Searching among crystals that contain magnesium for a wanted isotopically pure lattice thermal conductivity at 300 K

My aim was to find a crystal among 9 crystals that contain magnesium with an isotopically pure lattice thermal conductivity at 300 K of 9 W/(m K), allowing a deviation of 1 W/(m K). Each candidate was calculated separately with PBEsol in the unnamed plane-wave code.

From earlier calculations, I already knew the transverse speed of sound of each candidate. These values are listed here:

\begin{tabular}{lrr}
\hline
candidate & structure & transverse speed of sound (km/s) \\
\hline
MgHfO3 & R3c & 3.528 \\
MgZn3Te2Se2 & P3m1 & 2.011 \\
Mg2ZnCdS4 & P3m1 & 2.424 \\
Mg3ZnGe2O8 & R-3m & 4.358 \\
MgZn5Se6 & Pmm2 & 2.261 \\
Mg2AlAgSe4 & I-42m & 1.979 \\
MgTiO3 & R3c & 4.622 \\
Mg2Zn3SeS4 & I-4m2 & 2.604 \\
Mg3ZnSi2O8 & R-3m & 5.164 \\
\hline
\end{tabular}

For crystals that contain magnesium, earlier results suggest that the isotopically pure lattice thermal conductivity at 300 K is mostly higher when the transverse speed of sound is higher. I used this rule to pick candidates.

The search started with MgHfO3, whose isotopically pure lattice thermal conductivity at 300 K turned out to be 11 W/(m K). This was too high, so I chose a crystal with a lower transverse speed of sound next: Mg2Zn3SeS4, whose transverse speed of sound is 2.604 km/s. It gave 12 W/(m K). The result of Mg2Zn3SeS4 went against the trend I had assumed, which means the transverse speed of sound does not explain everything. I continued with the remaining candidates. Because the result was too high, I looked for a lower transverse speed of sound and chose Mg2AlAgSe4 at 1.979 km/s. I got 2 W/(m K). From a linear estimate based on the last two results, the target should lie near a transverse speed of sound of 2.417 km/s. The closest remaining candidate was Mg2ZnCdS4, at 2.424 km/s, which gave 9 W/(m K). This crystal is the one I was looking for, so the search ended there.